YGa3 (Cu3Au type): biaxial strain in the (001) plane for a specified maximum zone-centre phonon frequency without LO shift

At which biaxial strain in the (001) plane does YGa3 (Cu3Au type) have a maximum zone-centre phonon frequency without LO shift of 221.92 cm⁻¹, within 1.00 cm⁻¹? This is determined with PBEsol calculations in VASP 6.6.1. Calculations can be set up at -3, -2, -1 and 0 % and at no other settings.

The search begins at 0 %, with a result of 212.33 cm⁻¹. The opening run at the end of the available range fell short of the target. With one side excluded, −1 % is tried next. It gives 218.83 cm⁻¹. The step moved toward the target but fell short, so −3 % is next: 234.09 cm⁻¹. The target lies between the results at −3 % and −1 %. The next run, at −2 %, gives 226.18 cm⁻¹. Look at −2 % and −1 %. No other setting lies between them. The target of 221.92 cm⁻¹ falls between their results. But both results miss the tolerance. So the search ends with −1 % as the closest, at 218.83 cm⁻¹. Drawing a straight line between the two results gives about −1.4 %.